Which of the crystals of space group P2_1 has the wanted maximum zone-centre phonon frequency without LO shift

Among 13 crystals of space group P2_1, one with a maximum zone-centre phonon frequency without LO shift of 2536.65 cm⁻¹, within 100.00 cm⁻¹, is sought. Calculations with PBEsol in the unnamed code are run one candidate at a time. We start from known values of the mean nearest-neighbour distance. Earlier calculations give them for all candidates, as listed below.

| candidate | mean nearest-neighbour distance (Å) |
|---|---|
| Mn2SiGe | 2.3045 |
| SiGeO4 | 1.6650 |
| YNbO4 | 2.0149 |
| ScTaO4 | 2.0087 |
| Co2SiGe | 2.3197 |
| Ru2SiGe | 2.4106 |
| Re2SiGe | 2.4221 |
| ZnH4SN2 | 1.3256 |
| SiCO4 | 1.4537 |
| AlGaIn2N4 | 1.9628 |
| ZnH4SeN2 | 1.3391 |
| LuTaO4 | 2.0260 |
| ScNbO4 | 1.9995 |

Among crystals of space group P2_1, a larger mean nearest-neighbour distance mostly goes with a lower maximum zone-centre phonon frequency without LO shift. This follows from earlier results and guides the search.

1. We start with Ru2SiGe, which gives 426.02 cm⁻¹.
2. The result is below the target. The next choice is SiCO4, with a smaller mean nearest-neighbour distance of 1.4537 Å. It gives 1221.18 cm⁻¹.
3. This is too low, so the next candidate has a smaller mean nearest-neighbour distance: ZnH4SN2, with 1.3256 Å. It gives 3323.63 cm⁻¹.
4. A straight line through the last two results puts the target at a mean nearest-neighbour distance of about 1.3735 Å. Of the candidates left, ZnH4SeN2 comes nearest, with 1.3391 Å. It gives 3312.78 cm⁻¹.

The search ends without a match. From the results so far and the search rule, the wanted crystal should have a mean nearest-neighbour distance between 1.3391 Å and 1.4537 Å. No untried candidate lies in that range. The closest result was that of ZnH4SeN2, at 3312.78 cm⁻¹.